The task is to find the shear strain between [11-20] and [1-100] giving HfSe2 (CdI2 type) a minimum direct gap of 1.46 eV, to within 0.01 eV. Runs are done with EV93 in VASP. The crystal structures were relaxed beforehand with HSE06+D3. At present, runs can be done only at 0, +1.12, +2.25 and +3.38 %.

Starting at +2.25 % gives 1.55 eV. Too high. One point gives no direction, so the second run is at 0 %, giving 1.71 eV.

By a straight line through the last two points, the target lies near +3.5 %. At +3.38 %, the closest available, the result is 1.46 eV. This is within tolerance of the target, so the search ends.